### Candidate search for a given band gap among crystals of space group R3

Target: a band gap of 2.247 eV, within 0.070 eV, among 9 crystals of space group R3. Candidates are calculated one at a time with PBE+U in VASP 6.6.1. Structures: relaxed with PBEsol prior to these calculations. The mean atomic mass of each candidate is already known:

| candidate | mean atomic mass (u) |
|---|---|
| AlFeBi2O6 | 59.68 |
| La2TiBiO6 | 63.07 |
| YIn3O6 | 52.94 |
| Ni3SeO6 | 35.10 |
| GaFe3O6 | 33.33 |
| NiSnBi2O6 | 69.14 |
| Ti2AlGaO6 | 28.84 |
| InFe3O6 | 37.83 |
| VIn3O6 | 49.14 |

Guide for the choice: in earlier results on crystals of space group R3, those with a higher mean atomic mass mostly had a larger band gap. Starting with Ti2AlGaO6, the calculation gives 0.000 eV. The value is too low. La2TiBiO6, with a higher mean atomic mass of 63.07 u, comes next and gives 0.623 eV. That is too low. Next comes a crystal with a higher mean atomic mass: NiSnBi2O6, at 69.14 u. It gives 2.570 eV. In total, three runs were made. The wanted mean atomic mass was expected between 63.07 u and 69.14 u, judging by the results and the rule that directed the search. The untried candidates all lie outside this range. The closest result belongs to NiSnBi2O6: 2.570 eV.